## Finding the biaxial strain in the (010) plane that gives MoO3 (Pnma) a chosen band gap

At which biaxial strain in the (010) plane does the band gap of MoO3 (Pnma) reach 2.396 eV, within 0.020 eV? Calculations with r2SCAN+rVV10 in VASP 6.6.1 answer this. For this question the available settings are 0, +0.8, +1.6 and +2.4 %, and the answer must be drawn from among them.

We begin at +1.6 % and obtain 2.514 eV. This is too high, and a single run does not tell us in which direction to move, so a second run is made at +2.4 %. It gives 2.638 eV. A straight line through the last two points meets the target at about +0.84 %. The nearest available setting, +0.8 %, yields 2.385 eV. This lies within the tolerance of the target, so the search ends after three runs.